### Finding the share of Si replaced by Ge that gives Si (diamond) the volume per atom we want

The question here is simple: which share of Si replaced by Ge gives Si (diamond) a volume per atom of 22.157 Å³, to within 0.100 Å³? We answer it step by step with PBEsol calculations in GPAW. We are limited to a fixed set of settings here, namely 0, 25, 50, 75 and 100 %, so no other values can be chosen.

Starting at 100 %, we obtain 23.007 Å³. Our first run sat at one end of the range of settings, and the value it gave was too high. The only way forward is towards the other end, so we try 50 % next and obtain 21.457 Å³.

The last two runs define a straight line, which crosses the target near 73 %. The closest setting on offer is 75 %. It gives 22.192 Å³. This is near enough to 22.157 Å³, so we stop after three runs.